## Finding a crystal with a target band gap among crystals of two elements

Which of 16 crystals of two elements has a band gap of 2.3 eV, within 0.2 eV? The band gap is computed one candidate at a time with r2SCAN+rVV10 in the unnamed plane-wave code. Here are the candidates with their shortest interatomic distance, taken from earlier calculations:

| candidate | structure | shortest distance (Å) |
|---|---|---|
| Sr2C | P-3m1 | 2.72 |
| Bi2Se3 | tetradymite | 2.85 |
| SnSe2 | 2H-MoS2 type | 2.78 |
| SnS2 | CdI2 type | 2.57 |
| MgH2 | CdCl2 type | 1.96 |
| SnO | Cmce | 2.14 |
| Sb2Te3 | tetradymite | 3.00 |
| CrCl3 | C2/m | 2.34 |
| InSe | P6_3/mmc | 2.64 |
| SnSe | GeS type | 2.76 |
| CoCl2 | R-3m | 2.43 |
| CrI3 | BiI3 type | 2.73 |
| Tl2S | P-3m1 | 2.91 |
| PbSe | Cmcm | 2.81 |
| W2C | P-3m1 | 2.12 |
| SiO2 | CdI2 type | 1.79 |

Going by past results for crystals of two elements, those with a larger shortest interatomic distance mostly show a smaller band gap, and the candidate is chosen accordingly. I started with InSe. Its band gap comes out as 0.8 eV. Fell short. Next, CrCl3, whose shortest interatomic distance is smaller at 2.34 Å, gives 2.4 eV. That is the one, so no further candidates need to be checked.